We look among 15 crystals that contain aluminium for a band gap of 1.603 eV, within 0.080 eV. The band gap is computed for a single candidate at a time, using MS0 in VASP.

Here are the candidates with their mean atomic mass, which is already known.

```
candidate      structure  mean atomic mass (u)
Al2CoCu             Cmme                 44.11
TaAl5Pt2          I4/mmm                 88.25
Al2Ga2GeSb2Te         C2                 79.64
Al3AsP2             Imm2                 36.30
Al3SbAsP            Imm2                 51.43
AlGaSe5              I-4                 70.22
Al2CuIr             Cmme                 77.43
Al2InSb2P           P3m1                 73.88
AlAgS2          P6_3/mmc                 49.74
Al4In2Sb4AsP          Cm                 77.54
TaNbAl10Pt4         Cmmm                 82.75
Al2AgAsSe2         I-4m2                 65.78
AlSe              I4/mmm                 52.98
AlB2SbP2            P3m1                 38.72
Al4GeSb2Te         I-42m                 68.96
```

Earlier results give a useful hint, at least for crystals that contain aluminium. The mean atomic masses and band gaps mostly move in opposite directions. So a candidate with a higher mean atomic mass likely has a smaller band gap.

First up is AlAgS2, with a band gap of 2.304 eV. Too high. Al4GeSb2Te has a higher mean atomic mass, namely 68.96 u, so it comes next. It gives 1.470 eV. A linear estimate puts the ideal mean atomic mass at about 65.89 u. Among those left, Al2AgAsSe2 is nearest with 65.78 u. It gives 1.436 eV. This goes the wrong way. Al2AgAsSe2 did not follow the trend, which shows that the mean atomic mass alone does not decide. We continue. To bring the value up, we need a lower mean atomic mass. AlSe has 52.98 u and gives 0.729 eV. The rule of thumb fails for AlSe. Its result lies further off. Clearly the mean atomic mass is not the only factor, so the search goes on. To bring the value up, we need a lower mean atomic mass. Al3SbAsP has 51.43 u and gives 1.575 eV. That does it. Al3SbAsP gives 1.575 eV, within range of 1.603 eV.